We want the volume per atom of ZrAlCN (P4/mmm) to be 11.25 Å³, within 0.02 Å³, and vary the biaxial strain in the (001) plane to get there. The calculations use PBEsol in VASP. The calculations are limited to -1.5, -0.75, 0, +0.75 and +1.5 %, and no other settings are possible.

A first calculation at +0.75 % gives 11.15 Å³. The value so far is too low. Since stretching a crystal usually gives it more volume, the next setting should lie on the side that corrects this, so the next run uses +1.5 %. It gives 11.26 Å³.

This is within the tolerance, so the search stops here. If the runs are interpolated, the value 11.25 Å³ is reached at roughly +1.432 %.